At what biaxial strain in the (0001) plane does BN (P6_3/mmc) get a minimum direct gap of 3.352 eV, within 0.010 eV? Calculations with GFN1-xTB in tblite answer that. As for the grid, it covers -1, 0, +1 and +2 % and nothing in between, since no other settings could be run.

I began at +1 % and got 3.259 eV. To see which way to go from a value that is too low, a second run at 0 % is needed. It gives 3.349 eV. With that, the target is met within tolerance and no further runs are needed.